Which of 11 nitrogen-doped crystals has a substitution energy of 5.25 eV, within 0.30 eV? We calculate the substitution energy with PBE in VASP, one candidate at a time. Earlier calculations give the change in volume per atom of each candidate:

| candidate | crystal structure | defect | change in volume (%) |
|---|---|---|---|
| Ta4NbC5 | C2/m | N-doped, cell of 30 atoms | -0.146 |
| Ti2CS | P6_3/mmc | N-doped, cell of 32 atoms | -0.304 |
| WSiC2 | R3m | N-doped, cell of 28 atoms | -0.687 |
| AlGa3O6 | Cm | N-doped, cell of 30 atoms | 0.678 |
| YScTa2O8 | P2 | N-doped, cell of 24 atoms | 1.047 |
| SiC | P6_3mc | N-doped, cell of 48 atoms | -0.415 |
| Si2SnC3 | Imm2 | N-doped, cell of 30 atoms | -0.630 |
| Al2O3 | R-3c | N-doped, cell of 40 atoms | 0.652 |
| Ta2Si3C5 | R3m | N-doped, cell of 30 atoms | -0.738 |
| TiSi4C5 | R3m | N-doped, cell of 40 atoms | -0.336 |
| InCu3O2 | R-3m | N-doped, cell of 24 atoms | -1.545 |

Among nitrogen-doped crystals, earlier results link change in volume per atom and substitution energy: those with a larger change in volume per atom mostly have a higher substitution energy. This helps us pick.

First candidate: N-doped Si2SnC3. Result: -0.60 eV. Too low. We move to a larger change in volume per atom and pick N-doped YScTa2O8, whose change in volume per atom is 1.047 %. This gives 5.30 eV. That matches the target. The search stops here.